The task: find the biaxial strain in the (001) plane at which Ti3Al2Ni3 (Pm) has a volume per atom of 13.642 Å³, give or take 0.020 Å³. Each trial is a SevenNet-0 calculation run in SevenNet 0.13.0. For this exercise, a calculation can be done at -1, 0, +1 and +2 %, but not in between or beyond these values.

Our first try is at +1 %, and it comes out at 13.679 Å³. So far the result is too high. Here it helps that stretching a crystal usually gives it more volume. Following that, we move to 0 %, which gives 13.587 Å³. Here the search runs out of settings. Between the neighbours 0 % and +1 % the result passes through 13.642 Å³, but neither lands within the tolerance. We report +1 % as the closest, with 13.679 Å³, and note that a straight line between the two results meets the target at about +0.6 %.